### What share of Cl replaced by Br gives MgZnCl4 (C2/m) the wanted lattice parameter b

Question: at which share of Cl replaced by Br does the lattice parameter b of MgZnCl4 (C2/m) reach 6.45 Å, within 0.02 Å? I answer it with PET-OMat-S+D3(BJ) calculations in UPET 0.3.1. Runs are possible at 0, 37.5, 75 and 100 % only, so I have to work with those points.

At 100 % the first run gives 6.64 Å.

The first run already sat at an end of the available settings and gave a value that is too high. Only one direction is left to try. I took 37.5 %, which gives 6.44 Å. Close enough to 6.45 Å. I stop the search after two runs.